Using PET-MAD-S 1.6 in UPET, we compute the elastic constant C12 of 11 crystals that contain sodium one by one until a candidate reaches 14.6 GPa within 3.0 GPa.

We list the mean nearest-neighbour distance of all candidates, taken from earlier calculations, in the table below.

| candidate | structure | mean nearest-neighbour distance (Å) |
|---|---|---|
| NaTlF4 | R-3m | 2.226 |
| Cs2NaI3 | P-3m1 | 3.575 |
| Na2Mg2SbP | P4mm | 2.808 |
| Na2LiBr2Cl | P3m1 | 2.803 |
| Na2Hf3Cl8 | R3m | 2.640 |
| NaMgSb | P4/nmm | 2.981 |
| Na2Ag2TeSe | P4mm | 2.912 |
| NaAuAs | P6_3/mmc | 2.756 |
| Cs2NaBiF6 | P4/mmm | 2.395 |
| K3Na2Br5 | I4/mmm | 3.118 |
| NaInF4 | R-3m | 2.172 |

The choice of candidates follows a trend seen in earlier results for crystals that contain sodium. In these, a larger mean nearest-neighbour distance usually comes with a lower elastic constant C12.

NaAuAs comes first, with a calculated elastic constant C12 of 89.0 GPa. Since the result is too high, the next candidate has a larger mean nearest-neighbour distance. Cs2NaI3 (3.575 Å) gives 7.6 GPa. A smaller mean nearest-neighbour distance should raise the result, so we calculate K3Na2Br5, with 3.118 Å, and find 15.8 GPa. This crystal is therefore the one we look for, and the search ends.